Which of the crystals of space group R3m has the wanted minimum direct gap

We have 10 crystals of space group R3m. We want one whose minimum direct gap is 2.171 eV, give or take 0.070 eV. Candidates are calculated one by one with rSCAN in VASP. The structures were relaxed beforehand with PBEsol. The table below gives the known mean atomic mass of each candidate.

```
candidate	mean atomic mass (u)
CdHgS2	94.3
SiGe	50.4
Sc2In2BN5	40.0
Al2O3	20.4
GaAlSb2	85.1
Ga3In2P5	59.4
Sc2GaIn2N5	45.9
Cd5Te2SeS2	96.0
GeSn4Te4Se	113.7
VInC2	47.4
```

Among crystals of space group R3m, a higher mean atomic mass mostly goes with a smaller minimum direct gap. We use this to choose the next candidate.

1. Start with VInC2. The calculated minimum direct gap is 1.365 eV.
2. Too low. The next candidate should have a lower mean atomic mass. We take Al2O3 (20.4 u), which gives 4.922 eV.
3. Drawing a straight line through the last two results suggests a mean atomic mass of about 41.3 u. Next is Sc2In2BN5, which comes nearest with 40.0 u. It returns 1.856 eV.

Consider where the search has led. The rule we followed, together with the results, puts the mean atomic mass of the wanted crystal between 20.4 u and 40.0 u. We have no untried candidate in that range, so the search stops. Of all the results, that of Sc2In2BN5 came nearest, at 1.856 eV.